The question is which of 14 crystals of space group Cm that contain nitrogen has a band gap of 2.423 eV, within 0.200 eV. The band gap is calculated one candidate at a time with PBE0@PBE in GPAW 26.7.0. The crystal structures were relaxed beforehand with PBEsol. The known mean atomic mass of each candidate is given in the following table.

```
candidate,mean atomic mass (u)
Al2GaN3,28
MgHfAl4N6,33
Ga2InBN4,40
Al3In2BN6,34
Ga2AsN,57
Al2Ga3InN6,38
Al5GaP3N3,28
AlBN2,16
GaPN2O,29
In4N3Cl3,61
Ga3AlN4,37
Al7GaN8,23
AlGa2N3,35
Al2AsN,36
```

The choice of candidates follows a trend seen in earlier results for crystals of space group Cm that contain nitrogen. In these, a higher mean atomic mass usually comes with a smaller band gap. Candidate one is MgHfAl4N6. Its calculated band gap is 5.762 eV. The value is above the target. The next candidate needs a higher mean atomic mass. Ga2AsN has 57 u and gives 1.826 eV. The target is higher than this result. A candidate with a lower mean atomic mass is therefore chosen. Ga2InBN4, at 40 u, gives 3.069 eV. The search ends here without a match. The results so far and the search rule place the wanted crystal at a mean atomic mass between 40 u and 57 u. None of the untried candidates has a mean atomic mass in that range. The closest result was that of Ga2AsN, at 1.826 eV.